The effective hole mass of crystals that contain titanium: a search for a target value

Which of 15 crystals that contain titanium has an effective hole mass of 1.530 mₑ, within 0.060 mₑ? To find out, the effective hole mass is calculated for one candidate at a time with PBEsol in VASP.

From earlier calculations, we know the minimum direct gap of each candidate. The values are collected in the table below.

<table>
<tr><th>candidate</th><th>structure</th><th>minimum direct gap (eV)</th></tr>
<tr><td>TiCoBi</td><td>half-Heusler</td><td>1.6</td></tr>
<tr><td>Mg4TiSiO8</td><td>P3m1</td><td>4.5</td></tr>
<tr><td>Zr3Ti2O10</td><td>C2/m</td><td>2.5</td></tr>
<tr><td>BaSrTiPbO6</td><td>F-43m</td><td>1.8</td></tr>
<tr><td>HfTi3O8</td><td>P2</td><td>2.7</td></tr>
<tr><td>ZrTi3O8</td><td>I-42m</td><td>2.5</td></tr>
<tr><td>HfTiPb2S6</td><td>Amm2</td><td>0.9</td></tr>
<tr><td>TiZnO3</td><td>Imma</td><td>1.9</td></tr>
<tr><td>BaSrTiSnO6</td><td>F-43m</td><td>3.1</td></tr>
<tr><td>Hf2TiSiO8</td><td>Pm</td><td>1.9</td></tr>
<tr><td>TiSnN2</td><td>Ima2</td><td>1.1</td></tr>
<tr><td>Ti2SnPbO6</td><td>Amm2</td><td>1.5</td></tr>
<tr><td>CaTiN2</td><td>I-42d</td><td>2.6</td></tr>
<tr><td>TiIrAs</td><td>half-Heusler</td><td>0.9</td></tr>
<tr><td>CdTiO3</td><td>Imma</td><td>2.0</td></tr>
</table>

Since earlier results for crystals that contain titanium show that a larger minimum direct gap mostly goes with a larger effective hole mass, the minimum direct gap of each candidate serves as a guide in choosing which one to try. For the first candidate, HfTiPb2S6, the effective hole mass is found to be 0.590 mₑ. Because the last value is too low, the next candidate should have a larger minimum direct gap. Zr3Ti2O10, at 2.5 eV, is chosen and yields 0.951 mₑ. Being below the target, the result points toward a larger minimum direct gap, so we calculate BaSrTiSnO6 (3.1 eV) and find 1.062 mₑ. That result is too low, so a crystal with a larger minimum direct gap comes next: Mg4TiSiO8, whose minimum direct gap is 4.5 eV. It gives 2.873 mₑ. At this point the search comes to an end without finding the crystal it was after. Both the guiding rule and the earlier results indicate a minimum direct gap between 3.1 eV and 4.5 eV, but among the candidates not yet tried there is none whose minimum direct gap lies between these bounds. The closest of the computed values was that of BaSrTiSnO6, namely 1.062 mₑ.